# Finding the biaxial strain in the (001) plane that gives NaMgAs (P4/nmm) a target minimum direct gap

The target is a minimum direct gap of 0.955 eV for NaMgAs (P4/nmm), with a tolerance of 0.005 eV. We vary the biaxial strain in the (001) plane and compute each setting with PBEsol in VASP 6.6.1. We restrict the calculations to the settings -2, -1, 0, +1 and +2 %, since the setup admits no others.

At −1 %, the first calculation yields 1.035 eV. We are above the target and do not yet know the direction, so we probe +1 %. The result is 0.982 eV.

From a linear estimate through the last two points, the target lies at about +2.0 %. At the nearest setting, +2 %, we find 0.952 eV. The value falls within the tolerance. We stop the search.

The table that follows gives the complete list of runs, ordered as we perform them.

```
strain (%)  minimum direct gap (eV)
−1                            1.035
1                             0.982
2                             0.952
```